**Screening sheets that contain molybdenum for a target ionisation energy**

Which crystal should we pick? The candidates are 10 sheets that contain molybdenum. The goal is an ionisation energy of 5.48 eV, within 0.03 eV. We compute the ionisation energy of each candidate separately, with HSE06@PBE in GPAW. A note on structures. These were relaxed with r2SCAN+D3(BJ) before the calculations here. The table below lists the band gap for each candidate. These values come from earlier calculations.

| candidate | form | band gap (eV) |
|---|---|---|
| Mo2Se3S | 2 layers | 1.6 |
| MoSeS | 4 layers | 1.5 |
| WMoTe4 | single layer | 1.5 |
| Mo2TeS3 | single layer | 2.0 |
| Mo2TeSe2S | 2 layers | 1.8 |
| WMoSe2S2 | 5 layers | 1.4 |
| MoTeSe | 4 layers | 1.0 |
| W2MoSe2S4 | single layer | 2.2 |
| MoSe2 | 3 layers | 1.5 |
| CdMoTeO6 | single layer | 4.7 |

For sheets that contain molybdenum, past results show a trend. When the band gap is larger, the ionisation energy is mostly higher as well. We let this guide the search.

1. Our first calculation is for CdMoTeO6. It gives 8.87 eV.
2. Above the target, so the next candidate should have a smaller band gap. Mo2Se3S, at 1.6 eV, gives 5.07 eV.
3. A linear estimate from the last two results points to a band gap near 1.9 eV. The closest remaining candidate is Mo2TeSe2S, with 1.8 eV. Its result is 5.42 eV.
4. Since the value is too low, a crystal with a larger band gap is chosen next. This is Mo2TeS3, with 2.0 eV, and it gives 5.57 eV.

After four runs, the search stops here. The results so far and the search rule point to a band gap between 1.8 eV and 2.0 eV. None of the untried candidates has a value in that range. The closest result was that of Mo2TeSe2S, at 5.42 eV.